Among 16 crystals of space group P6/mmm, one with a density of states near the Fermi level of 0.97 states/eV per atom (tolerance 0.03 states/eV per atom) is sought. Candidates are calculated one by one using LDA in GPAW.

The candidates and their volumes per atom, as obtained in earlier calculations, are listed here.

| candidate | volume per atom (Å³) |
|---|---|
| ZrNbB4 | 9.33 |
| LaZn5 | 16.65 |
| NaHg2 | 22.00 |
| LaRu3Si2 | 16.03 |
| Zr | 21.43 |
| MgB2 | 9.19 |
| Al3Mo4 | 14.35 |
| Ti4Al3 | 15.43 |
| LaIr3Si2 | 16.27 |
| SrAl2 | 24.88 |
| Ta | 17.51 |
| HfNbB4 | 9.20 |
| CaCu5 | 14.00 |
| TiNbB4 | 8.53 |
| RhPb | 20.11 |
| NaAg2 | 18.03 |

The choice of candidates follows a trend seen earlier for crystals of space group P6/mmm. Where the volume per atom is larger, the density of states near the Fermi level is mostly higher as well.

Run 1: ZrNbB4, 0.22 states/eV per atom. Below target. The next candidate, Zr, has a larger volume per atom of 21.43 Å³ and returns 0.96 states/eV per atom. The search ends here with this crystal. Total: two runs.